We search for the pressure that brings the mean nearest-neighbour distance of AlF3 (R-3c) to 1.797 Å ± 0.001 Å. All runs use PBEsol in GPAW 26.7.0. Only the settings 0, 2.5, 5 and 10 GPa can be used.

A first calculation at 2.5 GPa yields 1.812 Å.

So far the value is too high. We know that pressure usually brings the atoms closer together. The search therefore moves to 10 GPa and obtains 1.797 Å. At 10 GPa, the result of 1.797 Å lies within tolerance of the target. The search ends here.